Which crystal has a band gap of 0.955 eV, within 0.060 eV? There are 15 crystals that contain selenium to choose from. We calculate the band gap for one at a time, with r2SCAN+D3(BJ) in VASP. The structures used here come from an earlier relaxation with PBE+D3(BJ). We start from the mean atomic mass, which is known for all candidates:

```
candidate,structure,mean atomic mass (u)
Ga4SeS3,P3m1,56.76
Al2AsPSe4S4,P-4,50.33
InBiTeSe2,R3m,121.87
Sn4Te3SeS4,P3m1,88.74
BiSbSeS2,R3m,94.77
Bi2Sb2Se3S3,Pm,99.46
HgSnSe3,P3m1,111.24
Sb2Te2Se,R3m,115.54
InSb3Te5Se,Cm,119.71
Sn2SeS3,Pmc2_1,68.76
GaInSeS,Cm,73.89
Sn3Se2S4,C2/m,71.37
HgPbTeSe,P6_3mc,153.59
In4TeSeS2,P3m1,91.25
HgPbTeSe,R3m,153.59
```

Earlier results for crystals that contain selenium show that those with a higher mean atomic mass mostly have a smaller band gap. We use this to choose the next candidate.

The search begins with InBiTeSe2, which gives 0.645 eV.

The result lies below the target. So we turn to Bi2Sb2Se3S3, which has a lower mean atomic mass of 99.46 u. Its value is 0.393 eV.

The value for Bi2Sb2Se3S3 went away from the target. The mean atomic mass is clearly not the only factor. The search continues. We are too low. A crystal with a lower mean atomic mass should help. Sn2SeS3 has 68.76 u and gives 0.993 eV.

This crystal meets the target of 0.955 eV. We stop after three runs.